Matching a set band gap within a group of crystals of three elements

This search covers 9 crystals of three elements. The goal is a band gap of 3.6 eV, within 0.1 eV. Candidates are calculated one at a time with rev-vdW-DF2 in VASP 6.6.1. The crystal structures were relaxed beforehand with PBE.

For all candidates, the mean atomic mass is known in advance. It is listed below.

| candidate | mean atomic mass (u) |
|---|---|
| CoNiGe2 (Pmc2_1) | 65.72 |
| Ge5SnN8 (F-43m) | 42.42 |
| LaYO3 (P-3m1) | 55.16 |
| Si2Sn3C3 (P3m1) | 56.04 |
| MgGeO3 (C2/c) | 28.99 |
| GeSn3O8 (P2/m) | 46.40 |
| Hg2SeS (R-3m) | 128.05 |
| YTaO4 (P-4m2) | 55.64 |
| MgTiO3 (R-3) | 24.03 |

The choice is guided by earlier results for crystals of three elements. In those, the mean atomic mass and the band gap mostly move in opposite directions. A higher mean atomic mass therefore points to a smaller band gap. The first candidate is CoNiGe2. Its band gap comes out as 0.0 eV. The result is below the target. The next candidate should have a lower mean atomic mass. We take MgTiO3, whose mean atomic mass is 24.03 u. It gives 3.5 eV. The tolerance is met. We have found the crystal we were looking for.